The aim is to find which of 10 crystals of space group F-43m that contain oxygen has a band gap of 3.9 eV, within 0.2 eV. The band gap is calculated for one candidate at a time with r2SCAN+rVV10 in VASP. The crystal structures had been relaxed with PBEsol before these calculations.

The candidates and their known mean atomic masses are listed in the table.

```
candidate	mean atomic mass (u)
ZnAl4CdO8	29.6
CaLiNbPbO6	44.3
CaLiHfNbO6	41.4
CaLiNbSnO6	35.5
ZnGa4CdO8	41.8
MgSc4CdO8	31.8
Al4FeHgO8	35.2
CoCuRh4O8	47.3
ZnIn4CdO8	54.6
MgIn4CdO8	51.7
```

The next candidate was chosen using a trend from earlier results for crystals of space group F-43m that contain oxygen: a higher mean atomic mass mostly goes with a smaller band gap. Al4FeHgO8 is calculated first, with a result of 0.0 eV. Too low, so a crystal with a lower mean atomic mass is tried: ZnAl4CdO8, at 29.6 u, which gives 3.9 eV. This crystal is therefore the one the search was looking for.